In this exercise, the volume per atom of 11 crystals that contain tin is calculated one at a time with PET-OMat-S in UPET until one comes within 0.700 Å³ of 11.300 Å³. For every candidate, the mean atomic mass is already available:

| candidate | mean atomic mass (u) |
|---|---|
| V2MoSnO8 (Immm) | 37 |
| Ni7Pd2Sn3 (P3m1) | 82 |
| In3Cu2Au2Sn (Pmm2) | 123 |
| Ge2SnS3 (Immm) | 60 |
| Sn7Te3Se3S (Cm) | 106 |
| Ge3Sn2Se5 (C2/m) | 85 |
| Cu4AgPdSn2 (R3m) | 88 |
| InPtSn (P-4m2) | 143 |
| Mg2Sn3SeS4 (Imm2) | 61 |
| SnPb3TeSe2S (Pmm2) | 132 |
| Mg2SnO4 (spinel) | 33 |

Among crystals that contain tin, earlier results show that a higher mean atomic mass mostly goes with a larger volume per atom. We use this to choose the next candidate.

The first candidate is SnPb3TeSe2S, with a volume per atom of 30.104 Å³.

With the value above the target, Mg2SnO4 is chosen for its lower mean atomic mass of 33 u. It yields 11.643 Å³.

This crystal matches the target of 11.300 Å³ within the tolerance, so it is the one we were looking for.